# Picking from films with (100) faces a crystal with the right minimum direct gap

The question was which of 9 films with (100) faces has a minimum direct gap of 1.1 eV, to within 0.1 eV. I calculated the minimum direct gap for one candidate at a time with PBE in VASP. Earlier calculations already give us the mean nearest-neighbour distance for every candidate, listed here:

```
candidate         crystal structure    film  mean nearest-neighbour distance (Å)
Mg3Br4F2(100)                I4/mmm  15.7 Å                                 2.28
AlGa2P3(100)                 Cmc2_1  17.5 Å                                 2.36
MgZnO2(100)                    C2/m   6.4 Å                                 2.12
Sc2GeTe2Se2(100)               Imm2   8.4 Å                                 2.68
In5Sb2As3(100)                 Imm2   4.5 Å                                 2.67
CO2(100)                   P4_12_12   6.1 Å                                 1.29
Zn4BeSe5(100)                 I-4m2   5.9 Å                                 2.37
Zr2SiSnO8(100)                I-4m2  10.2 Å                                 1.86
Al5As4P(100)                   Imm2   4.0 Å                                 2.38
```

Among films with (100) faces, a larger mean nearest-neighbour distance usually goes with a smaller minimum direct gap, at least in earlier results. That steered which candidates I picked.

First up was Mg3Br4F2(100), at 3.5 eV. Being above the target, this pointed towards a larger mean nearest-neighbour distance, so I took Sc2GeTe2Se2(100) next, with a mean nearest-neighbour distance of 2.68 Å, and got 0.6 eV. A straight line through the last two results puts the target at a mean nearest-neighbour distance of about 2.61 Å. Of those left, In5Sb2As3(100) comes nearest with 2.67 Å, and it gave 1.4 eV. No luck, I'm sorry to say. The search is done, and whilst the results and the guiding rule suggest a mean nearest-neighbour distance somewhere from 2.67 Å to 2.68 Å, there isn't an untried candidate within those bounds. Of everything tested, In5Sb2As3(100) came nearest, at 1.4 eV.